This part of the data set asks at which strain along [100] under uniaxial stress the transverse strain of Ba2ScTaO6 (Pmm2) reaches 1.0 %, within 0.1 %. The answer comes from calculations with PBE in CP2K. The settings covered by the runs are -3, -1.5, +1.5 and +3 %. No other settings can be checked with this data.

The first setting tried is +1.5 %, and the result is -0.4 %. At this point the value is too low. The search continues on the side given by the fact that a crystal that is stretched in one direction usually shrinks across it, which leads to -3 % and a result of 1.0 %. The result is within the tolerance, so the search stops here.